The question was which biaxial strain in the (001) plane gave ZrTi2VC4 (C2/m) a volume per atom of 9.65 Å³, within 0.03 Å³. It was answered with calculations using LDA in SIESTA. Calculations could be carried out only at -3.6, -2.4, -1.2 and 0 %.

A first calculation was made at 0 %. The result was 10.17 Å³. At this point the result was too high. It is known that stretching a crystal usually gives it more volume. The search therefore moved to −2.4 %, which gave 9.83 Å³. The last two runs, joined by a straight line, pointed to about −3.7 %. At −3.6 %, the closest available setting, the result was 9.66 Å³. This was within the tolerance of the target, and the search ended after three runs.